The mean nearest-neighbour distance of GaRu (CsCl type) depends on the pressure. We seek the setting that gives 2.5566 Å, within 0.0010 Å, using calculations with LDA in VASP. The search is restricted to the settings at which runs can be performed, namely 0, 1.5, 3, 4.5 and 6 GPa.

We begin at 0 GPa, which yields 2.5718 Å.

As the value found so far is too high and pressure usually brings the atoms closer together, the search continues with 3 GPa. The result at this setting is 2.5614 Å.

From a linear estimate based on the last two runs, the target should be reached at about 4.4 GPa. The run at 4.5 GPa, the nearest possible setting, gives 2.5565 Å.

This value is close enough to 2.5566 Å, and the search is complete after three runs.